Pd (fcc): adjusting share of Pd replaced by Pt to obtain a required lattice parameter a

This brief records a search for the share of Pd replaced by Pt that brings the lattice parameter a of Pd (fcc) to 3.873 Å, to within 0.002 Å, using PBEsol as implemented in SIESTA. Results can be obtained at 0, 25, 50, 75 and 100 %. Intermediate or additional settings are not available.

At 75 %, the initial calculation yields 3.901 Å. The first value lies above the target. To determine which way to proceed, a second calculation is made at 100 %, giving 3.918 Å. The straight line through the previous two results meets the target at about 34 %. Taking the nearest available setting, 25 %, the value obtained is 3.879 Å. The direction was correct, though the step was too small. At 0 %, further on, the value is 3.873 Å. This meets the target within the tolerance. The search concludes after four runs.